At which strain along [100] under uniaxial stress does the band gap of SiO2 (rutile) come to 5.01 eV, within 0.01 eV? This is determined by calculations with PBE in VASP 6.6.1. Runs can only be made at the following settings: -1.6, -0.8, 0, +0.8 and +1.6 %.

Starting at -0.8 %, the result is 5.06 eV. Too high. With one point the trend is unknown, so 0 % is tried next, giving 5.01 eV. The search ends at 0 %, where the value is 5.01 eV. Two runs were needed.